# The biaxial strain in the (001) plane required for a set maximum zone-centre phonon frequency without LO shift in AlGa2As3 (Imm2)

We seek the biaxial strain in the (001) plane at which AlGa2As3 (Imm2) has a maximum zone-centre phonon frequency without LO shift of 350.29 cm⁻¹, to within 1.00 cm⁻¹. The maximum zone-centre phonon frequency without LO shift is calculated with PBEsol using VASP. Consider only -2, -1, 0, +1 and +2 %, since runs at any other setting are not possible here.

We begin at 0 % and obtain 356.09 cm⁻¹. The value is above the target, and a single point gives no direction. We therefore try +1 %, which gives 349.80 cm⁻¹. This meets the target of 350.29 cm⁻¹ within the tolerance. The search ends after two runs.